# A worked example: the lattice parameter a of AlGa3 (I4/mmm) as a function of the pressure

Suppose we need the lattice parameter a of AlGa3 (I4/mmm) to be 4.1164 Å, to within 0.0100 Å. At which pressure does that happen? Calculations with PBE in GPAW 26.7.0 can tell us. You cannot pick any value you like here. Runs are possible at 0, 4, 8 and 16 GPa, and at no other settings.

As a first run, we take 0 GPa. This gives 4.2002 Å. So far the value is too high. Since pressure usually shortens the lattice parameters, the next setting should lie on the side this points to, so we try 8 GPa. It gives 4.0468 Å.

A straight line through the last two runs reaches the target at about 4.4 GPa. The nearest available setting is 4 GPa, which gives 4.1150 Å. Here the result matches the target of 4.1164 Å within the tolerance, and the search ends.